The aim here is to find the strain along [11-20] under uniaxial stress at which WMo3N4 (P-6m2) attains a uniaxial stress of 8.654 GPa, to within 0.900 GPa. The answer comes from calculations with PBEsol, run in the unnamed code. Calculations are available only at the following settings: -1.6, -0.8, +0.8 and +1.6 %.

The search begins at +0.8 %, where the result is 4.324 GPa.

It is well established that more stretching needs more tensile stress. As the current result was too low, the setting +1.6 % was the sensible next choice, and it returned 8.411 GPa. The result falls within the tolerance, which concludes the search.